# Finding a crystal with a set mean nearest-neighbour distance among crystals that contain gallium

The task was to find, among 11 crystals that contain gallium, one whose mean nearest-neighbour distance was 2.43 Å within 0.02 Å. Candidates were calculated one at a time with revPBE+D3 in SIESTA.

For guidance, the mean atomic mass was already available for every candidate, as listed.

| candidate | mean atomic mass (u) |
|---|---|
| GaInN2 (R3m) | 53.14 |
| GaSe (P-6m2) | 74.35 |
| AlGa3O6 (Cm) | 33.21 |
| Ga4GeO8 (C2/m) | 36.89 |
| Al3GaO6 (Cm) | 24.67 |
| GaS (P-6m2) | 50.89 |
| AlGaO3 (R3c) | 28.94 |
| Ga4AsP3 (P-43m) | 55.84 |
| Ga4SbP3 (P-43m) | 61.70 |
| Ga2TeSe (R3m) | 86.50 |
| Ga2O3 (C2/m) | 37.49 |

We relied on a trend seen earlier for crystals that contain gallium, where those with a higher mean atomic mass mostly also had a larger mean nearest-neighbour distance. First, GaInN2 was calculated and gave 2.01 Å. The result was below the target, so Ga2TeSe came next, at a higher mean atomic mass of 86.50 u. It gave 2.53 Å. The linear estimate pointed to a mean atomic mass of about 80.08 u. Among the remaining candidates, GaSe was nearest with 74.35 u, and it gave 2.48 Å. From a straight line through the two latest results, the target lay near a mean atomic mass of 62.20 u. We took Ga4SbP3, at 61.70 u, and obtained 2.44 Å. That matched the target of 2.43 Å, so the search stopped after four runs.